The aim is to find, among 11 bismuth-doped crystals, one with a change in volume per atom of 4.22 %, within a tolerance of 0.10 %. The calculations use PBEsol in the unnamed plane-wave code and are done one candidate at a time.

The distance to the site's neighbours of each candidate is known from earlier calculations and is listed below.

```
candidate    crystal structure                      defect  mean distance to neighbours (Å)
Si5Ge6Sn                  P3m1  Bi-doped, cell of 48 atoms                            2.696
CdTe                    P3_121  Bi-doped, cell of 24 atoms                            2.831
WSi2                    P6_222  Bi-doped, cell of 27 atoms                            2.760
SnPb5Se2S4                  Cm  Bi-doped, cell of 36 atoms                            2.885
MnPt3               Cu3Au type  Bi-doped, cell of 32 atoms                            2.840
Cu3SbSe4                Pmn2_1  Bi-doped, cell of 32 atoms                            2.740
CaF2                  fluorite  Bi-doped, cell of 24 atoms                            2.492
MoP                    WC type  Bi-doped, cell of 36 atoms                            2.647
Zn2Sn2Sb3As                 C2  Bi-doped, cell of 32 atoms                            2.810
ThRu2Ge2                I4/mmm  Bi-doped, cell of 25 atoms                            2.654
SrTiO3                    Amm2  Bi-doped, cell of 30 atoms                            2.148
```

We rely on a trend seen in earlier results for bismuth-doped crystals. Those with a larger distance to the site's neighbours mostly have a smaller change in volume per atom.

First we calculate Bi-doped Zn2Sn2Sb3As, which gives 0.61 %. Since the value falls short of the target, Bi-doped MoP was taken next because of its smaller distance to the site's neighbours of 2.647 Å. The result is 3.43 %. The value lies below the target. The next candidate, Bi-doped CaF2, has a smaller distance to the site's neighbours of 2.492 Å and yields 4.21 %. This crystal meets the target of 4.22 %, and the search stops after three runs.